Target: a density of 4.64 g/cm³ for Ti4AlSiC2 (Pm), within 0.02 g/cm³. Setting varied: pressure. Method: PBE in SIESTA. Only the settings 0, 5, 10, 15 and 20 GPa can be used here, so any value in between has to be judged from these runs.

A first calculation at 15 GPa returns 4.53 g/cm³. The current value is too low, and pressure raises the density. This points to 20 GPa as the next setting. The run gives 4.63 g/cm³. That result is close enough to the target, and the search ends.